**Finding the share of P replaced by N that sets the volume per atom of Ga5AsP4 (Cm)**

This search finds the share of P replaced by N for which the volume per atom of Ga5AsP4 (Cm) equals 13.10 Å³ within 0.40 Å³. Calculations: PET-MAD-S 1.6, UPET 0.3.1. Calculations exist for 0, 25, 50, 75 and 100 % and for no other settings.

Starting at 50 % yields 16.61 Å³. This is too high. One run does not show which way to go, so we try 25 %. It gives 18.59 Å³. The linear estimate is about 94 %. We use 100 %, the nearest setting, and obtain 13.10 Å³. That matches 13.10 Å³ within the tolerance, and the search is done.